The question is at which biaxial strain in the (0001) plane the minimum direct gap of AlN (wurtzite) reaches 4.36 eV, within 0.02 eV. Calculations with PBE in VASP 6.6.1 answer it. Runs are available only at -1.5, -1, -0.5 and 0 %.

The first run, at 0 %, gives 4.06 eV. The starting setting was the most extreme one available. Its value fell short of the target. Settings on the far side do not exist, so the search moved the other way. With -0.5 %, the value is 4.16 eV. A straight line through the last two runs reaches the target at about -1.50 %. The nearest available setting is -1.5 %. It gives 4.36 eV. No further runs are needed. The tolerance is met.